**Target band gap for H5C9SClO (P-1): search over pressure**

At which pressure does the band gap of H5C9SClO (P-1) reach 1.239 eV, within 0.004 eV? Calculations with rVV10 in VASP 6.6.1 answer this. Only the settings 0, 0.5, 1 and 2 GPa are available for runs.

The first run, at 1 GPa, gives 1.184 eV. The result lies below the target, and a single run gives no direction. The run at 0.5 GPa gives 1.216 eV. From a straight line through the last two results, the target lies near 0.14 GPa. At 0 GPa, the closest available setting, the result is 1.240 eV. The tolerance is met, which completes the search after three runs.